# Searching among crystals of space group Cm that contain sulfur for a given effective hole mass

To find an effective hole mass of 0.30 mₑ, within 0.03 mₑ, among 12 crystals of space group Cm that contain sulfur, we calculate the effective hole mass of single candidates in turn, with PBE+D3(BJ) in VASP.

Earlier calculations have already provided the band gap for all candidates. They are collected in the following table.

```
candidate     band gap (eV)
Ga2In4Se3S3           1.137
AlGaIn4Se3S3          1.335
PtSn2SeS5             0.834
Zr4Se3S5              0.388
Ga2In2Se3S            0.566
In6TeSe3S2            0.474
Si2Se3S               1.713
Bi3SbTe3Se2S          0.340
HfSn3Se3S5            0.362
WMo2Se4S2             0.819
ScBi2SbTe3S3          0.627
WMo2Se2S4             0.795
```

To choose the next candidate, we use a trend seen in earlier results for crystals of space group Cm that contain sulfur: where the band gap is larger, the effective hole mass is mostly larger as well.

Starting with Si2Se3S, we obtain 1.36 mₑ. This is too high, so we turn to a crystal with a smaller band gap: HfSn3Se3S5, whose band gap is 0.362 eV. It gives 0.44 mₑ. The result is above the target. We therefore try Bi3SbTe3Se2S, with a smaller band gap of 0.340 eV, and obtain 0.13 mₑ. After three runs, the search ends without a match. Taken together, the results so far and the rule that guided the search place the wanted crystal at a band gap between 0.340 eV and 0.362 eV, yet none of the untried candidates falls in that range. The closest result was that of HfSn3Se3S5, at 0.44 mₑ.